Screening crystals that contain oxygen for a target minimum direct gap

The question here is which of 13 crystals that contain oxygen has a minimum direct gap of 4.61 eV, within 0.20 eV. The minimum direct gap is calculated for one candidate at a time with HSE06 in VASP. Structural relaxation was carried out earlier with r2SCAN, and the relaxed structures served as input for these calculations.

Each candidate's mean atomic mass is already known and serves as a guide. The values are listed below.

```
candidate    structure  mean atomic mass (u)
Ba2TiPbO6         Amm2                  62.6
Sr2Ca2BiSbO       I4mm                  86.0
MgZn4O5          I-4m2                  36.6
Si3GeO8             P3                  23.7
Mg5ZnO6           Cmmm                  23.6
TaAlSiGeO8       I-4m2                  36.4
BeO           P4_2/mnm                  12.5
YTaSiGeO8        I-4m2                  41.5
La2YSc3O9         P3m1                  43.0
LaAl2BiO6       P4/mmm                  49.8
Ba2ZrPbO6       P4/mmm                  66.9
Sr2NbInO6        Fm-3m                  47.9
LaInO3            Pnma                  60.3
```

Among crystals that contain oxygen, earlier results show that those with a higher mean atomic mass mostly have a smaller minimum direct gap. This guides the choice of the next candidate.

1. The search starts with Sr2NbInO6, and the calculation gives 5.26 eV.
2. With the last result too high, LaAl2BiO6 is chosen next for its higher mean atomic mass of 49.8 u. Its calculation gives 4.57 eV.

The result matches the target of 4.61 eV within the tolerance, so the search stops with this crystal.